## Biaxial strain in the (0001) plane required for a target band gap in SnS2 (CdI2 type)

Calculations with G0W0@PBE in VASP determine the biaxial strain in the (0001) plane at which the band gap of SnS2 (CdI2 type) comes to 1.938 eV, within 0.020 eV. Geometries were taken from a prior relaxation with PBE+D3(BJ). Runs are available only at -2, -1, 0, +1 and +2 %.

Starting at -1 % gives a value of 2.074 eV. Too high, but the direction is not yet known, so the next run is at -2 %. It gives 2.102 eV. The value moved away from the target. A run at 0 %, in the opposite direction, gives 1.950 eV. This lies within the tolerance of the target, so the search ends.